**Matching a target density of states near the Fermi level within films that contain niobium**

The aim is to find which of 12 films that contain niobium has a density of states near the Fermi level of 0.355 states/eV per atom within 0.020 states/eV per atom. Calculations with r2SCAN in the unnamed plane-wave code treat the candidates one after the other. Earlier calculations give the following values of mean nearest-neighbour distance for the candidates.

\begin{tabular}{lrrr}
\hline
candidate & crystal structure & film & mean nearest-neighbour distance (Å) \\
\hline
TaNbRu2(110) & P4/mmm & 6.4 Å & 2.6514 \\
NbSiAs(100) & P4/nmm & 8.7 Å & 2.5738 \\
ScNbB2(100) & Pmn2\_1 & 6.3 Å & 2.0447 \\
ScNb2VB4(010) & Amm2 & 6.6 Å & 2.0345 \\
NbSiC2(10-10) & P6\_3mc & 13.7 Å & 1.9252 \\
NbWSi(001) & – & 10 Å, Si at the surface & 2.6109 \\
TiTaNbC3(11-20) & P3m1 & 7.7 Å & 2.1169 \\
Nb3Si3SnAs2(100) & – & 10 Å, Sn at the surface & 2.5896 \\
NbC(001) & rock salt & 17.9 Å & 2.2005 \\
ZrNb3C4(11-20) & R-3m & 6.4 Å & 2.1186 \\
NbMo5(100) & P2/m & 8.3 Å & 2.5771 \\
NbW2Mo4(001) & – & 10 Å, Nb at the surface & 2.6508 \\
\hline
\end{tabular}

Earlier results for films that contain niobium show that those with a larger mean nearest-neighbour distance mostly have a higher density of states near the Fermi level, and this guides the choice of candidates.

We start with NbSiAs(100) and obtain a density of states near the Fermi level of 0.424 states/eV per atom. Since the result is too high, the next candidate has a smaller mean nearest-neighbour distance. NbC(001) (2.2005 Å) gives 0.365 states/eV per atom. This crystal is therefore the one we look for, and the search ends.